Aim: to find the strain along [11-20] under uniaxial stress at which the transverse strain of LuYO3 (P3m1) reaches 0.264 %, within 0.050 %. Method: AM05 calculations in VASP. Calculations can be carried out at the following settings only: -1, -0.5, +0.5 and +1 %.

Run 1, at +0.5 %, gives −0.220 %.

The current result is too low. It is known that a crystal that is stretched in one direction usually shrinks across it, so the search moves to −1 %, where the value is 0.486 %.

The last two runs, joined by a straight line, place the target at about −0.53 %. At −0.5 %, the nearest setting available, the result is 0.233 %.

This meets the target of 0.264 % within the tolerance, and the search stops here.